Finding the biaxial strain in the (100) plane that brings ZrSnPb2O6 (Amm2) to a chosen band gap

At which biaxial strain in the (100) plane does the band gap of ZrSnPb2O6 (Amm2) reach 3.099 eV, within 0.010 eV? Calculations with r2SCAN in GPAW answer this. Only the settings -3, -2, -1 and 0 % are available for calculation.

The first run, at 0 %, gives 2.942 eV. No setting lies past the first one, and that first run gives a value that is too low. The search therefore turns to the remaining side and tries -2 %, which produces 3.224 eV.

A linear estimate from the last two results points to about -1.1 %. We run the closest setting, -1 %, and get 3.093 eV. That meets the target of 3.099 eV within the tolerance, so no further runs are needed.